The minimum direct gap of Hf3Si3N8 (C2) should come to 2.318 eV, within 0.006 eV. I searched for the biaxial strain in the (001) plane that does this, using r2SCAN in GPAW. Keep in mind that the settings are limited to -0.5, 0, +0.5 and +1 %.

I began with a run at 0 %. It came out at 2.244 eV. That was below the target, and one run can't show the direction. A second run at +0.5 % gave 2.278 eV.

A linear estimate from the last two runs puts the target near +1.09 %. I used +1 %, the closest setting available. The result was 2.316 eV. This lies within the tolerance of the target. The search took three runs.